Search over 9 crystals of space group P-4m2 that contain phosphorus for a band gap of 0.893 eV, within 0.050 eV. Method: SCAN. Program: GPAW. One candidate per run.

Known volume per atom, taken from earlier calculations, per candidate:

| candidate | volume per atom (Å³) |
|---|---|
| AlGa2InP4 | 21.66 |
| Ga2SbP | 24.24 |
| Al2SbP | 24.48 |
| In2SbP | 29.75 |
| Ga2AsP | 21.63 |
| Al2AsP | 21.62 |
| Li2Zn2AsP | 16.18 |
| Al2Ga2As3P | 22.21 |
| GaAlP2 | 20.49 |

For crystals of space group P-4m2 that contain phosphorus, earlier results indicate that the band gap is mostly smaller where the volume per atom is larger. The search uses this to decide which candidate to try.

Run 1 is Ga2AsP. Its band gap comes out as 1.427 eV.

This is too high. The next candidate is Al2SbP, whose volume per atom is larger, at 24.48 Å³. It gives 0.902 eV.

This is the one that was looked for, with the target of 0.893 eV met.